**Reaching a chosen band gap in KYS2 (R-3m) by adjusting pressure**

The question here concerns KYS2 (R-3m): what pressure brings its band gap to 2.68 eV, give or take 0.01 eV? Calculations with r2SCAN, carried out in VASP 6.6.1, provide the answer. The calculations, however, can only be carried out at 0, 2, 4 and 6 GPa, and at no other settings.

Starting at 0 GPa, we obtain 2.76 eV. The first run already used a setting at one end of the available range, and its value came out too high. Only settings on one side of it are therefore left to try, so the search moves on to 4 GPa, which gives 2.60 eV.

Drawing a straight line through the two latest results, we expect the target near 2.0 GPa. We therefore run at 2 GPa, the closest setting available, and obtain 2.68 eV. This meets the target of 2.68 eV within the tolerance, and so the search is finished.